Share of Se replaced by Te as a control parameter for the density of W3MoSe4S4 (Pm)

The density of W3MoSe4S4 (Pm) was calculated with VASP at the r2SCAN+D3(BJ) level for several values of the share of Se replaced by Te, until a value of 8.098 g/cm³ was reached within 0.020 g/cm³. Only the settings 0, 25, 50, 75 and 100 % could be sampled in the calculations.

A first run at 50 % gave 8.042 g/cm³. The value was too low. To establish the direction of the change, a further run was carried out at 25 %, which gave 7.973 g/cm³.

The target is reached at about 70 % according to a straight line through the last two results. At 75 %, the closest available setting, 8.106 g/cm³ was found. With this value, the target is reproduced within the tolerance, and the search was terminated.